### Finding the strain along [0001] under uniaxial stress that gives Ge2PbC3 (P3m1) a target density

This search asks at which strain along [0001] under uniaxial stress the density of Ge2PbC3 (P3m1) reaches 7.497 g/cm³, within 0.006 g/cm³. r2SCAN calculations in VASP 6.6.1 answer it. The data set contains runs at -2.25, -1.5, -0.75 and 0 % only.

At 0 %, the first calculation yields 7.455 g/cm³.

The value so far is too low. Since stretching a crystal usually lowers its density, the search moves to -0.75 %, which gives 7.495 g/cm³.

The result is close enough to the target, and no further run is needed.